Volume per atom of AlFe3 (Fm-3m) as a function of strain along [110] under uniaxial stress

The aim is to find the strain along [110] under uniaxial stress at which the volume per atom of AlFe3 (Fm-3m) reaches 11.52 Å³, within 0.01 Å³. This is determined from PBEsol calculations in GPAW 26.7.0. The available settings are limited to -0.75, 0, +0.75 and +1.5 %.

The initial run is at 0 %. It gives 11.49 Å³.

The value so far is too low. Since stretching a crystal usually gives it more volume, the next setting is +1.5 %, which gives 11.55 Å³.

A straight line through the last two runs reaches the target at about +0.75 %. The nearest available setting is +0.75 %, which gives 11.52 Å³.

The value falls inside the tolerance, which ends the search.